Find the biaxial strain in the (0001) plane for which the density of LiNiO2 (R-3m) equals 4.677 g/cm³, within 0.010 g/cm³. The calculations use PET-OMat-S and run in UPET. Only the following settings can be computed: -1.5, -0.75, 0, +0.75 and +1.5 %.

Start with -0.75 %. The calculation returns 4.724 g/cm³. We have a value that is too high. It is known that stretching a crystal usually lowers its density. This points to +0.75 % as the next setting. That run gives 4.623 g/cm³. By a linear estimate, the target is reached at about -0.05 %. We take 0 %, the nearest setting. The run gives 4.672 g/cm³. The result lies within the tolerance. We are done after three runs.

All runs so far are collected in the following table, in order.

| strain (%) | density (g/cm³) |
|---|---|
| -0.75 | 4.724 |
| 0.75 | 4.623 |
| 0 | 4.672 |